# A target elastic constant C44 among crystals of space group P-3m1

The question is which of 9 crystals of space group P-3m1 has an elastic constant C44 of 114.1 GPa, to within 4.0 GPa. Candidates are calculated one after the other with PET-MAD-S 1.6+D3(BJ) in UPET 0.3.1.

The table below lists the mean nearest-neighbour distance for each candidate. These values come from earlier calculations.

| candidate | mean nearest-neighbour distance (Å) |
|---|---|
| In2SeS | 2.5826 |
| YSc2N3 | 2.2881 |
| TiSn2Se2S4 | 2.5577 |
| Sc2GaN3 | 2.1789 |
| Sr2CaF6 | 2.4114 |
| Sc2InN3 | 2.2467 |
| Rb4TiPtBr12 | 2.7444 |
| LiSbS2 | 2.6968 |
| HfSnSe2S2 | 2.6183 |

For crystals of space group P-3m1, the elastic constant C44 has mostly decreased as the mean nearest-neighbour distance increased in earlier results. The choice of the next candidate follows this pattern.

1. The first candidate is LiSbS2. Its elastic constant C44 comes out as 23.6 GPa.
2. Too low a value calls for a smaller mean nearest-neighbour distance. The candidate Sr2CaF6, with 2.4114 Å, is calculated next and gives 38.2 GPa.
3. The value falls short of the target, so the search moves to a smaller mean nearest-neighbour distance. The next candidate, Sc2GaN3, has 2.1789 Å. It yields 111.6 GPa.

This is the crystal that was looked for. No further candidate needs to be examined.